We ask which of 15 films that contain iodine has a surface energy of 0.07 J/m², within 0.01 J/m². The surface energy is calculated with PBEsol in GPAW 26.7.0, one candidate at a time. Earlier calculations give the mean nearest-neighbour distance of each candidate, as listed in the following table.

\begin{tabular}{lrrr}
\hline
candidate & crystal structure & film & mean nearest-neighbour distance (Å) \\
\hline
CsPbI3(010) & Pnma & 7.1 Å & 3.20 \\
CsI(001) & rock salt & 11.4 Å & 3.79 \\
BaIF(100) & P4/nmm & 9.2 Å & 2.88 \\
Na3Li3I2Cl4(110) & P2/m & 10.4 Å & 2.49 \\
YTi2S4I(101) & P4/mmm & 12.4 Å & 2.40 \\
MgZnPI(11-20) & P3m1 & 4.3 Å & 2.37 \\
CuTe2I(110) & P2\_1/c & 8.0 Å & 2.52 \\
CsICl2(10-10) & R-3m & 5.4 Å & 2.78 \\
Cd2PI(11-20) & P3m1 & 4.3 Å & 2.53 \\
Cs3I2Br(110) & P4/mmm & 9.4 Å & 3.74 \\
CsBaI3(010) & Pnma & 10.5 Å & 3.42 \\
KPtS6I(11-20) & P312 & 9.2 Å & 2.36 \\
Cs2NaScI6(110) & Fm-3m & 16.8 Å & 3.09 \\
Zn2AsI(11-20) & P3m1 & 8.3 Å & 2.44 \\
InI(010) & Cmcm & 18.7 Å & 3.20 \\
\hline
\end{tabular}

Earlier results for films that contain iodine show that those with a larger mean nearest-neighbour distance mostly have a lower surface energy. This trend guides the choice among the candidates.

The first candidate is BaIF(100), and its surface energy comes out as 0.36 J/m². Being above the target, this result leads us to CsI(001), which has a larger mean nearest-neighbour distance of 3.79 Å. The calculation returns 0.08 J/m². The search thus ends with this crystal, which matches the target of 0.07 J/m² within the tolerance. In total it took two runs.